**Finding the strain along [1-100] under uniaxial stress that gives ZnS (R3m) a chosen uniaxial stress**

The strain along [1-100] under uniaxial stress is adjusted until the uniaxial stress of ZnS (R3m) lies within 0.1 GPa of 0.3 GPa. Each run uses Stillinger-Weber as implemented in LAMMPS. Only the settings -1, -0.5, +0.5 and +1 % are accessible in the calculations.

A first calculation is made at −0.5 %. It yields −0.3 GPa.

The last result was too low. The correction follows from the fact that more stretching needs more tensile stress. The next run was made at +0.5 %. This gave 0.3 GPa. With 0.3 GPa at +0.5 %, the target is reached. This took two runs.